Which biaxial strain in the (0001) plane gives Hf4C3N (R-3m) a volume per atom of 12.54 Å³, within 0.01 Å³? Runs with PBE in VASP 6.6.1 settle this. The runs are restricted to -0.5, 0, +0.5 and +1 %, and no other settings are available.

The first run, at 0 %, gives 12.36 Å³.

So far the result is too low, and stretching a crystal usually gives it more volume. This points to +0.5 %, where we obtain 12.45 Å³.

A straight line through the two latest results meets the target near +1.00 %, so the next run is at +1 %: 12.54 Å³.

This is within the tolerance of the target, so the search ends here.